The share of Al replaced by In at which Al6SbAs3P2 (Cm) reaches a target transverse speed of sound

We searched for the share of Al replaced by In at which the transverse speed of sound of Al6SbAs3P2 (Cm) equals 2.186 km/s to within 0.040 km/s. All runs used PET-MAD-S 1.6 as implemented in UPET 0.3.1. The accessible settings are restricted to 16.7, 66.7, 83.3 and 100 %.

At 16.7 %, the first calculation gave 3.094 km/s. Starting at the limit of the range, the first run gave too high a value. The remaining settings all lie on one side of it. Of these, 83.3 % comes next. Its run gives 2.344 km/s.

A straight line through the last two runs reaches the target at about 97 %. The nearest available setting is 100 %, which gave 2.198 km/s. This lies within the tolerance of the target value. No further runs are needed.